This memo describes a search among 13 crystals that contain carbon for a crystal whose mean nearest-neighbour distance is 2.14 Å, within 0.03 Å. Each candidate is calculated in turn with PBEsol in VASP.

Below is a table of the candidates and their known mean atomic mass.

| candidate | structure | mean atomic mass (u) |
|---|---|---|
| Cr4GaTlC2 | P-6m2 | 63 |
| Ta2GaC | P6_3/mmc | 111 |
| Si6GeC7 | R3m | 23 |
| NbSi2Ge2C | P3m1 | 51 |
| Na2SnPCO7 | P2_1/m | 27 |
| TaWC2 | Imm2 | 97 |
| Re6SiGeC2 | P4/mmm | 124 |
| LaNi2B2C | I4/mmm | 48 |
| Na3LiC2O6 | Cm | 16 |
| Ti2Mo2CN3 | P3m1 | 43 |
| Si3C | P3m1 | 24 |
| YNbCS | R3m | 56 |
| GeSnC2 | P-4m2 | 54 |

For crystals that contain carbon, earlier results indicate that the mean nearest-neighbour distance is mostly larger where the mean atomic mass is higher. The choice of candidates follows this trend.

A first calculation for Na2SnPCO7 gives a mean nearest-neighbour distance of 1.64 Å.

Since the value is too low, the next choice is TaWC2, with a higher mean atomic mass of 97 u. The result is 2.19 Å.

Since the value is too high, the next choice is Cr4GaTlC2, with a lower mean atomic mass of 63 u. The result is 2.16 Å.

The result lies within the tolerance, which makes this the crystal the search set out to find.